### Picking one of the crystals of space group Pnnm by its lattice parameter c

This search covers 11 crystals of space group Pnnm. The aim is a lattice parameter c of 2.9514 Å, within 0.0400 Å, calculated with CHGNet 0.3.0 in the chgnet package, one crystal after another. Known beforehand for all candidates, the mean atomic mass is:

```
candidate	mean atomic mass (u)
CoNiAs2	67
Fe2C	41
AlGaCu2O4	36
RuSe2	86
LaAuO2	92
NiSb2	101
PtGe2	113
PtSi2	84
CuAuSn2	124
FeSb2	100
RuP2	54
```

Within crystals of space group Pnnm, earlier results show that a higher mean atomic mass mostly means a larger lattice parameter c. The search relies on this rule for these crystals only.

1. First candidate: RuP2. Its lattice parameter c comes out at 3.0544 Å.
2. We need a lower value and turn to Fe2C, with a lower mean atomic mass of 41 u. It returns 2.9176 Å.

The result meets the target of 2.9514 Å, so this crystal is the answer.